Finding the biaxial strain in the (0001) plane that gives MoTeSe (R3m) a chosen in-plane stress

At which biaxial strain in the (0001) plane does the in-plane stress of MoTeSe (R3m) reach -4.69 GPa, within 0.40 GPa? Calculations with PBE+D3(BJ) in GPAW answer this. Calculations are available only at -2.4, -1.2, +1.2 and +2.4 %.

At -1.2 %, the first result is -2.29 GPa.

The last result was too high. In general, more stretching needs more tensile stress. This led to -2.4 % as the next setting, with a result of -4.80 GPa. The result lies within the tolerance. No further runs were needed.